## Selecting a crystal by elastic constant C33 from among crystals that contain carbon

Which of the 15 crystals that contain carbon has an elastic constant C33 of 192 GPa, to within 20 GPa? The elastic constant C33 is calculated for one candidate at a time with MACE-MPA-0 in MACE 0.3.16. Values of volume per atom from earlier calculations are available for all candidates:

```
candidate,volume per atom (Å³)
Ta2NbVC4 (P4/mmm),10.760
ZrNbCN (P4/nmm),11.817
HfTaNb2C3 (R3m),12.870
Si12SnC3 (P3m1),17.128
NbV2C3 (P-3m1),9.813
Nb5SiC6 (P31m),12.788
NbSi6C7 (R3m),11.139
Ta4GeSnC4 (P3m1),15.633
HfTaAl4C5 (R3m),11.636
HfTaNbC3 (P3m1),11.637
Ta4NbMoC2N4 (P3m1),10.944
AlInCO (P6_3mc),13.031
ZrHfCN (P4/mmm),12.241
HfW5CN5 (P3m1),10.402
TaCrC2 (R-3m),9.715
```

For crystals that contain carbon, earlier calculations indicate that a lower elastic constant C33 mostly accompanies a larger volume per atom. The candidates are ranked accordingly.

The first candidate is NbV2C3, with a calculated elastic constant C33 of 524 GPa.

Since the value is too high, AlInCO is tried next because of its larger volume per atom of 13.031 Å³. Its result is 305 GPa.

As the value exceeds the target, a crystal with a larger volume per atom is chosen next. This is Ta4GeSnC4, at 15.633 Å³, and the result is 186 GPa.

This crystal meets the target of 192 GPa, which concludes the search after three runs.